### Search for the strain along [11-20] under uniaxial stress that gives ZrMoS4 (P-6m2) a target uniaxial stress

Sought: the strain along [11-20] under uniaxial stress at which the uniaxial stress of ZrMoS4 (P-6m2) reaches 1.575 GPa, within 0.200 GPa. This is answered by calculations with GFN1-xTB in tblite. The available settings are limited to -1.5, -0.75, +0.75 and +1.5 %.

First, +0.75 % is tried, giving 0.749 GPa.

The value so far is too low. Since more stretching needs more tensile stress, +1.5 % was run next. It gave 1.458 GPa.

The target of 1.575 GPa is met within the tolerance. The search is complete after two runs.